Dependence of the longitudinal speed of sound of K2Se (antifluorite) on biaxial strain in the (001) plane

Calculations with PBEsol in Quantum ESPRESSO 7.5 serve to find the biaxial strain in the (001) plane that brings the longitudinal speed of sound of K2Se (antifluorite) to 3.595 km/s, to within 0.007 km/s. Calculations are available only at -1.6, -0.8, 0, +0.8 and +1.6 %, so the answer must be chosen from these settings.

The first run, at 0 %, gives 3.530 km/s.

The value is below the target. As a single point gives no direction, the next run is at -1.6 %, which yields 3.593 km/s.

This meets the target of 3.595 km/s within the tolerance, and no further runs are needed.